Calculations with PBEsol in Quantum ESPRESSO 7.5 were used to find the biaxial strain in the (001) plane that brings the Poisson's ratio of K2Te (antifluorite) to 0.291 within 0.002. Within this data set, the setting takes the values -2, -1, 0, +1 and +2 % only.

Starting at 0 %, the calculation gives 0.296.

Since the result exceeds the target and one run does not indicate the direction, a second calculation was made at -2 %. It yields 0.313.

A straight line through the last two runs reaches the target at about +0.6 %. The nearest available setting is +1 %, which gives 0.287.

The results at the neighbouring settings 0 % and +1 % enclose the target of 0.291, and both miss it by more than the tolerance. The closest value, 0.287, belongs to +1 %. Linear interpolation places the target near +0.6 %.